For BAs (zinc blende), the band gap depends on the strain along [110] under uniaxial stress. This search finds the strain along [110] under uniaxial stress that gives a band gap of 0.888 eV, within 0.020 eV. The calculations are done with WC in FLEUR. The structures used here come from a prior relaxation with PBEsol. Runs are possible only at the following settings: -2.25, -1.5, -0.75 and 0 %.

The search starts at -0.75 %. The result is 1.017 eV. Since the value is too high, the setting has to change. Which way to change it is unknown after one run. The run at 0 % gives 1.098 eV. A straight line through the last two runs reaches the target at about -1.94 %. The nearest available setting is -2.25 %. The run at -2.25 % gives 0.841 eV. The last two results define a straight line. This line meets the target at about -1.84 %. The next run uses the nearest setting, -1.5 %, and gives 0.931 eV. For -2.25 % and -1.5 %, the two results lie on opposite sides of 0.888 eV. These settings are neighbours, so no setting in between can be tried. Neither result is within the tolerance. The closer one is 0.931 eV, from -1.5 %. Linear interpolation gives an estimate of about -1.86 %.